Searching crystals of space group Fd-3m for a wanted Debye temperature

Using UPET with PET-OMat-S, I went through 10 crystals of space group Fd-3m one at a time to find one with a Debye temperature of 200.45 K, within 20.00 K. The candidates, with their mean atomic mass, which is known already:

| candidate | mean atomic mass (u) |
|---|---|
| FeNiO2 | 36.6 |
| Ge3N4 | 39.1 |
| Co | 58.9 |
| Hf3N4 | 84.5 |
| Pd | 106.4 |
| Zn2Re2O7 | 55.9 |
| Si3N4 | 20.0 |
| CsAlO2 | 48.0 |
| LiSbTe2 | 96.0 |
| Sn3N4 | 58.9 |

Guide for the choice: in earlier results for crystals of space group Fd-3m, those with a higher mean atomic mass mostly have a lower Debye temperature.

First candidate: Sn3N4. Its Debye temperature comes out at 501.81 K. Too high. Going to a higher mean atomic mass, I picked Hf3N4 (84.5 u), which gives 385.73 K. That's too high, so next is a crystal with a higher mean atomic mass: LiSbTe2, at 96.0 u. It gives 194.07 K. So this crystal is the one, and no further candidates need checking.